The aim of this part was to find the biaxial strain in the (11-20) plane at which the strain normal to the plane of NbN (WC type) reached −0.563 %, within 0.100 %. To answer this, calculations were run with PET-OMAD-S in UPET. Calculations could be done only for the settings -2, -1, +1 and +2 %, and no values between or beyond these were available.

The first run, at +2 %, gave −1.173 %. At this point the value was too low. From physics, a crystal that is stretched in a plane usually gets thinner across it. Following this, −1 % was run next and gave 0.685 %. A straight line through the last two runs reached the target at about +1.0 %. The nearest available setting was +1 %, which gave −0.622 %. As this was close enough to −0.563 %, the search was finished.